Search over the strain along [100] under uniaxial stress for Ga2SiS (I-42d), target minimum direct gap 1.91 eV, tolerance 0.01 eV. Method r2SCAN+D4, program unnamed. Available settings for the runs: -1, 0, +1 and +2 %. No other values can be run.

Starting at 0 %, the result is 1.95 eV. Too high. One run does not show which way to go, so a second run at -1 %: 1.96 eV. That step went the wrong way. At +2 % the result is 1.87 eV. Straight-line estimate: +0.7 %. Next run at the nearest available setting, +1 %. Result 1.91 eV. That meets the target 1.91 eV within tolerance. Search stopped after four runs.